This entry seeks the biaxial strain in the (010) plane at which TaNbP2 (C2) has a volume per atom of 15.779 Å³. A deviation of 0.020 Å³ is accepted. The runs use PBE in GPAW. Each run must use one of the settings -1, -0.5, 0, +0.5 and +1 %.

The first run, at -0.5 %, gives 15.852 Å³.

The result up to now is too high. The relevant fact is that stretching a crystal usually gives it more volume. This points toward -1 %. At -1 % the value is 15.768 Å³. The tolerance is met. The search is complete after two runs.